## Screening of crystals that contain mercury for a target elastic constant C11

This section describes a search among 12 crystals that contain mercury for an elastic constant C11 of 33 GPa (tolerance 3 GPa). Candidates were calculated sequentially with PBE in CP2K. The formation energy of each candidate, as known from earlier calculations, is listed in the table below.

```
candidate         structure  formation energy (eV/atom)
CsHgCl3    cubic perovskite                     −1.2433
HgPbSe2                R-3m                     −0.2919
CdHgSeS                P3m1                     −0.4174
ZnHgSiS4                I-4                     −0.5882
ZrHg3            Cu3Au type                     −0.0833
HgSiPN                 P3m1                      0.1440
Hg4TeSeS2              P3m1                     −0.1474
GaInHgTe4               I-4                     −0.4179
HgPbTeSe                R3m                     −0.2447
Cd2HgTe2S              P3m1                     −0.3845
CdHgTeS                P3m1                     −0.2949
HgPbS2                 R-3m                     −0.2393
```

Earlier results for crystals that contain mercury show that those with a higher formation energy mostly have a higher elastic constant C11, and this trend was used to guide the choice of candidates.

We began with CdHgSeS, obtaining an elastic constant C11 of 68 GPa.

The value lies above the target. The next candidate, GaInHgTe4, has a lower formation energy of −0.4179 eV/atom and yields 35 GPa.

This is the crystal sought, identified after two runs.